This entry identifies which of 12 crystals of three elements has a shear modulus of 16.92 GPa, within 0.70 GPa. It calculates the shear modulus for one candidate at a time with Stillinger-Weber in LAMMPS. For each candidate, the volume per atom is already known from earlier calculations:

| candidate | structure | volume per atom (Å³) |
|---|---|---|
| Zn3Hg2Se5 | Imm2 | 24.79 |
| HgCdTe2 | P6_3mc | 33.84 |
| Zn3Cd5S8 | Cm | 22.83 |
| Zn3Te2Se | P6_3mc | 26.48 |
| CdHgS2 | P-4m2 | 24.98 |
| Cd2HgS3 | P3m1 | 24.93 |
| Zn3CdTe4 | P3m1 | 29.69 |
| Zn7Se5S2 | R3m | 21.91 |
| Cd8Te7Se | Pmm2 | 33.15 |
| ZnHgSe2 | P3m1 | 25.27 |
| Zn3HgS4 | P3m1 | 21.06 |
| Hg4TeSe3 | Pmm2 | 29.46 |

Among crystals of three elements, a larger volume per atom mostly goes with a lower shear modulus, according to earlier results. The search uses this to choose candidates.

Zn3Te2Se comes first and gives 28.31 GPa. That is too high, so the next candidate has a larger volume per atom: Cd8Te7Se, with a volume per atom of 33.15 Å³. It gives 20.91 GPa. The value is too high, so HgCdTe2, with a larger volume per atom of 33.84 Å³, comes next and gives 17.09 GPa. The crystal therefore fits the target, which ends the search.